The question is which pressure brings the band gap of Ta2O5 (I4/mmm) to 1.64 eV, within 0.01 eV. Each run uses PBE in SIESTA 5.4.2. The search is limited to runs at 0, 2, 4 and 6 GPa.

The first run, at 0 GPa, gives 1.60 eV. The first run sat at the edge of the settings and fell short. Only one side is left to try. 2 GPa comes next and yields 1.64 eV. The result lies within tolerance, and the search is complete after two runs.